## Finding the share of Si replaced by Ge that gives Si (diamond) a chosen density

For Si (diamond), the question is which share of Si replaced by Ge brings the density to 2.3 g/cm³ within 0.2 g/cm³. Calculations with Tersoff in LAMMPS 22 Jul 2025 were used to find out. In practice, runs were possible at the following settings and no others: 0, 25, 50, 75 and 100 %.

A first run was made at 25 %, and the result is 3.2 g/cm³. As the value is too high and the right direction is not yet known, the next run was at 75 %. It gives 4.7 g/cm³. The change was in the wrong direction, so the next setting was 0 %, on the other side. The result is 2.3 g/cm³. Since this is within the tolerance, the search stopped at this point, having taken three runs.